We look for the biaxial strain in the (110) plane that brings the density of Co (fcc) to 9.073 g/cm³ (tolerance 0.009 g/cm³), calculating with PBE in VASP. Keep in mind that runs are restricted to -0.5, 0, +0.5 and +1 %.

A first run at 0 % comes out at 9.020 g/cm³.
The value so far is too low. Since stretching a crystal usually lowers its density, the next setting to try is -0.5 %. It gives 9.079 g/cm³.
This meets the target, and we stop.